Selecting crystals that contain cadmium by their Young's modulus: a worked example

We search 11 crystals that contain cadmium for one with a Young's modulus of 125 GPa, within 2 GPa. One candidate at a time is calculated with PET-OMat-S in UPET.

The table below lists the mean nearest-neighbour distance for each candidate. These values come from earlier calculations.

| candidate | mean nearest-neighbour distance (Å) |
|---|---|
| MgCd2Te3 (I-4m2) | 2.8444 |
| MgCdHgS3 (P3m1) | 2.5242 |
| Cd5Se4S (Imm2) | 2.6418 |
| ZnCd2HgS4 (Pm) | 2.4688 |
| ZnCdNi4O8 (I-4) | 1.9485 |
| MgZn3CdS5 (R3m) | 2.3877 |
| Be2Cd3TeS4 (I-4m2) | 2.3744 |
| Ca2MgCdO4 (P3m1) | 2.1820 |
| MgCd5SeS5 (P31m) | 2.5401 |
| LaCd2Ge2 (P-3m1) | 2.8297 |
| CdCoF4 (Cmmm) | 2.0920 |

Among crystals that contain cadmium, a larger mean nearest-neighbour distance mostly goes with a lower Young's modulus, as earlier results show. We use this to choose among the candidates.

The first candidate is MgCdHgS3. Its Young's modulus comes out as 46 GPa.

This is too low, so the next candidate should have a smaller mean nearest-neighbour distance. We take ZnCdNi4O8, whose mean nearest-neighbour distance is 1.9485 Å. It gives 126 GPa.

This crystal meets the target of 125 GPa within the tolerance. The search ends here, after two runs.